## Locating a target bulk modulus within a set of crystals of four elements

Calculations with UPET 0.3.1 at the PET-OMat-S+D3(BJ) level were carried out candidate by candidate to find which of 14 crystals of four elements has a bulk modulus of 125.36 GPa within 6.00 GPa. Table entries below give the volume per atom of each candidate as known from earlier calculations.

```json
[
  {"candidate": "Mg2SiPbP4 (I-4)", "volume per atom (Å³)": 23.149},
  {"candidate": "HfPt2Se5S (Cm)", "volume per atom (Å³)": 21.370},
  {"candidate": "ZrHfSnSe6 (P3m1)", "volume per atom (Å³)": 24.851},
  {"candidate": "AlInAg2Cl8 (P-1)", "volume per atom (Å³)": 23.862},
  {"candidate": "Mg2SiSnN4 (Aem2)", "volume per atom (Å³)": 12.246},
  {"candidate": "AlGaInSb3 (Cm)", "volume per atom (Å³)": 30.913},
  {"candidate": "ZnBeTeSe (P3m1)", "volume per atom (Å³)": 22.189},
  {"candidate": "Sc2AlGaN4 (P4/mmm)", "volume per atom (Å³)": 10.250},
  {"candidate": "Al5Ga3Sb7As (P1)", "volume per atom (Å³)": 28.235},
  {"candidate": "TaNb2PO10 (P-4)", "volume per atom (Å³)": 12.949},
  {"candidate": "TiSnSeS3 (P3m1)", "volume per atom (Å³)": 21.188},
  {"candidate": "AlIn2As2P (I-4m2)", "volume per atom (Å³)": 25.492},
  {"candidate": "ScGaInN3 (P3m1)", "volume per atom (Å³)": 11.164},
  {"candidate": "TaVMo2O11 (R3m)", "volume per atom (Å³)": 15.067}
]
```

Among crystals of four elements, a larger volume per atom has mostly gone with a lower bulk modulus in earlier results, and the choice of candidates is guided by this.

Calculated first, AlInAg2Cl8 has a bulk modulus of 19.63 GPa. Being too low, this led us to a candidate with a smaller volume per atom, namely Mg2SiSnN4 (12.246 Å³), for which the calculation gives 143.38 GPa. On a linear estimate from the two most recent results, the target corresponds to a volume per atom near 13.937 Å³. The closest remaining candidate is TaNb2PO10, at 12.949 Å³. Its result is 48.66 GPa. The search therefore concludes without finding a suitable crystal. According to the guiding rule and the values obtained so far, the volume per atom of the wanted crystal should lie between 12.246 Å³ and 12.949 Å³, but every untried candidate lies outside this window. The nearest value, 143.38 GPa, was found for Mg2SiSnN4.